To find, among 9 crystals that contain strontium, the one with a formation energy of -2.032 eV/atom, within 0.100 eV/atom, I calculated the candidates one by one using PBEsol in VASP 6.6.1. The table below lists the mean atomic mass of each candidate, which was already known.

```
candidate                  mean atomic mass (u)
SrHfO3 (cubic perovskite)                    63
SrGa2Ir3 (P6/mmm)                           134
BaSrHfTiO6 (F-43m)                           55
Sr2FeTeO6 (I4/m)                             45
SrZn3Cu2 (P6/mmm)                            68
SrLi4Se2Br2 (P4/mmm)                         48
Sr2HfPbO6 (Amm2)                             66
NaSrSb (half-Heusler)                        77
BaSrTi2O6 (Pm)                               42
```

For crystals that contain strontium, earlier results show the mean atomic mass and formation energy mostly rise together: where the mean atomic mass is higher, the formation energy is mostly higher as well. That guided the choice.

My first choice was NaSrSb, and its formation energy turned out to be -0.774 eV/atom. Being too high, the result pointed to a crystal with a lower mean atomic mass. That was SrLi4Se2Br2, at 48 u, with a result of -1.482 eV/atom. That is too high, so next I took a crystal with a lower mean atomic mass: BaSrTi2O6, whose mean atomic mass is 42 u. It gave -3.251 eV/atom. The last two results, joined by a straight line, point to a mean atomic mass of about 46 u. Among the remaining crystals Sr2FeTeO6 is closest, with 45 u, and it gave -2.031 eV/atom. This is therefore the crystal the search was meant to find, reached after four runs.